Adjusting the strain along [100] under uniaxial stress to set the volume per atom of Al3InP4 (Amm2)

Calculations at the AM05 level in SIESTA were used to locate the strain along [100] under uniaxial stress at which Al3InP4 (Amm2) attains a volume per atom of 22.15 Å³, to within 0.01 Å³. Runs can be carried out only at 0, +0.75, +1.5 and +2.25 %, with no intermediate settings.

A first calculation at 0 % gives a value of 21.92 Å³.

So far the value is too low. It is known that stretching a crystal usually gives it more volume, and the search therefore continues with +0.75 %, for which we obtain 22.00 Å³.

From a straight line through the last two points, the target should lie at roughly +2.16 %. The run at +2.25 %, the nearest setting available, yields 22.15 Å³.

The result lies close enough to 22.15 Å³ to fall within the tolerance, and no further runs are needed.